## Crystals of space group Cm: locating a crystal by its band gap

The aim is to find, among 13 crystals of space group Cm, one with a band gap of 1.320 eV (tolerance 0.050 eV). Each candidate is calculated in turn with PBE in the unnamed code.

The mean atomic mass of each candidate is already known:

```
candidate    mean atomic mass (u)
ZrWSb2O2                     91.8
Zn5HgSe2S4                   67.8
Zn4Cd2Se3S3                  68.3
Ag4GeCS6                     59.0
AlGa3SbAs2P                  67.3
YGa3N4                       44.3
KBaAl2Au2                   104.1
Al8Cu4AgIr3                  72.2
Al3GaSbAs2P                  56.7
Sc2AlGaInN5                  37.1
Sc2AlInN4                    36.0
Nb3Co3Ni5                    68.1
Mg4ZnCd2O7                   35.7
```

In crystals of space group Cm, the mean atomic mass and band gap have mostly moved in opposite directions in earlier results: a higher mean atomic mass, a smaller band gap. That is used to pick the next candidate.

The first run, for KBaAl2Au2, gives 0.000 eV. Too low. Moving to a lower mean atomic mass, I ran Al3GaSbAs2P (mean atomic mass 56.7 u) and got 0.564 eV. That is below target. Next is Sc2AlInN4, with a lower mean atomic mass of 36.0 u. Result: 1.328 eV. This crystal meets the target within the tolerance. Total: three runs.